## Picking a crystal by bulk modulus from crystals of space group P-43m

Among 12 crystals of space group P-43m, I want the one whose bulk modulus comes to 88.0 GPa within 3.0 GPa. The bulk modulus is calculated with PET-OMAD-S in UPET, candidate by candidate. From earlier calculations I already have the volume per atom of each candidate:

```json
[
  {"candidate": "Mg3Cu3Sb4", "volume per atom (Å³)": 23.9},
  {"candidate": "Zn4Se3O", "volume per atom (Å³)": 19.3},
  {"candidate": "Ge5C3", "volume per atom (Å³)": 14.3},
  {"candidate": "Zn3CuS4", "volume per atom (Å³)": 18.6},
  {"candidate": "Al3BN4", "volume per atom (Å³)": 9.2},
  {"candidate": "Zn4Te3O", "volume per atom (Å³)": 23.0},
  {"candidate": "In7CuAu4", "volume per atom (Å³)": 22.3},
  {"candidate": "MgCd7Si4", "volume per atom (Å³)": 21.4},
  {"candidate": "Mg4Cu4SnSb3", "volume per atom (Å³)": 19.4},
  {"candidate": "Si3Ge4Pb", "volume per atom (Å³)": 23.4},
  {"candidate": "NbCu3S4", "volume per atom (Å³)": 19.9},
  {"candidate": "Zn4S3O", "volume per atom (Å³)": 17.1}
]
```

For crystals of space group P-43m, earlier results suggest that the bulk modulus is mostly lower where the volume per atom is larger. I pick candidates on that basis.

Run 1 is Zn4Te3O, giving 62.4 GPa. Below target, so I go to MgCd7Si4, with a smaller volume per atom of 21.4 Å³, and get 62.9 GPa. The result is too low. Next is Zn4Se3O, with a volume per atom of 19.3 Å³, which is smaller. It gives 77.7 GPa. Drawing a straight line through the last two points, I expect the target near a volume per atom of 17.8 Å³. I take Zn4S3O (17.1 Å³) and get 88.4 GPa. This crystal meets the target of 88.0 GPa, and the search is over.